Biaxial strain in the (100) plane needed for a target mean nearest-neighbour distance in Zn2CdHgS4 (Cm)

The question is which biaxial strain in the (100) plane brings the mean nearest-neighbour distance of Zn2CdHgS4 (Cm) to 2.375 Å, within 0.001 Å. It is answered with Stillinger-Weber in LAMMPS. The data set covers -3, -2, -1 and 0 % and no other settings.

The first run, at 0 %, gives 2.387 Å. The current value is too high. The next setting is -2 %, because stretching a crystal usually moves its atoms apart. The result is 2.375 Å. That is within the tolerance. In total the search took two runs.